The aim was to find, among 12 crystals that contain lead, one whose formation energy is -2.902 eV/atom to within 0.100 eV/atom. I used PBEsol in VASP 6.6.1 and calculated one candidate at a time. Values of the volume per atom from earlier calculations are available for all candidates. They are listed here.

<table>
<tr><th>candidate</th><th>volume per atom (Å³)</th></tr>
<tr><td>SrHf2PbO6 (P4/mmm)</td><td>13.793</td></tr>
<tr><td>Sc2ZrPbO6 (R32)</td><td>12.666</td></tr>
<tr><td>Ge7Pb3 (R3m)</td><td>27.987</td></tr>
<tr><td>SnPb2Se3 (Cmcm)</td><td>27.690</td></tr>
<tr><td>VCoPb2O6 (Pmm2)</td><td>13.227</td></tr>
<tr><td>TaFePb2O6 (Fm-3m)</td><td>12.692</td></tr>
<tr><td>Ca2ZrPbO6 (Fm-3m)</td><td>14.215</td></tr>
<tr><td>MgPbO3 (R3c)</td><td>12.104</td></tr>
<tr><td>YPbBi2 (P4/mmm)</td><td>28.667</td></tr>
<tr><td>BaPb2Sb2 (Cmc2_1)</td><td>34.769</td></tr>
<tr><td>SnPb3Te2Se2 (C2/m)</td><td>30.247</td></tr>
<tr><td>SnPb4TeS4 (Cm)</td><td>26.764</td></tr>
</table>

I relied on a trend seen in earlier results for crystals that contain lead: where the volume per atom is larger, the formation energy is mostly higher as well.

For the first candidate, VCoPb2O6, the formation energy is -1.533 eV/atom.

The result lies above the target, so the next candidate was Sc2ZrPbO6, with a smaller volume per atom of 12.666 Å³. Its result is -2.909 eV/atom.

This crystal is the one I was looking for.